### Among gallium-doped crystals: finding a crystal with a given maximum gap near the Fermi level

The task was to find a crystal with a maximum gap near the Fermi level of 0.7 eV, within 0.1 eV, among 10 gallium-doped crystals. Calculations used HSE06 in VASP, one crystal after another. Earlier work had computed the change in volume per atom for all candidates. The values follow.

| candidate | crystal structure | defect | change in volume (%) |
|---|---|---|---|
| MgSiP2 | I-42d | Ga-doped, cell of 64 atoms | 0.5 |
| InAgSe2 | I-42d | Ga-doped, cell of 40 atoms | -1.2 |
| AlAgO2 | P6_3/mmc | Ga-doped, cell of 32 atoms | 1.2 |
| AgInTe2 | P-4m2 | Ga-doped, cell of 32 atoms | -1.3 |
| Cu2HgSiTe4 | I-42m | Ga-doped, cell of 40 atoms | -0.1 |
| Mg2C | antifluorite | Ga-doped, cell of 24 atoms | -1.0 |
| AlCdAsSe | R3m | Ga-doped, cell of 28 atoms | 0.1 |
| GeN2 | Pa-3 | Ga-doped, cell of 24 atoms | 1.1 |
| SiC2N4 | Pn-3m | Ga-doped, cell of 56 atoms | 0.7 |
| BN | zinc blende | Ga-doped, cell of 54 atoms | 3.2 |

We relied on a trend seen in gallium-doped crystals. Where the change in volume per atom was larger, the maximum gap near the Fermi level was mostly larger too. The next candidate was picked on that basis.

A first calculation on Ga-doped AlCdAsSe gave a maximum gap near the Fermi level of 1.8 eV. Above the target. A crystal with a smaller change in volume per atom was needed. We took Ga-doped Mg2C (-1.0 %), which gave 1.3 eV. That was too high. So a crystal with a smaller change in volume per atom came next: Ga-doped AgInTe2, with -1.3 %. It gave 0.7 eV. That was within the tolerance, so this crystal was the one sought. No more crystals were tried.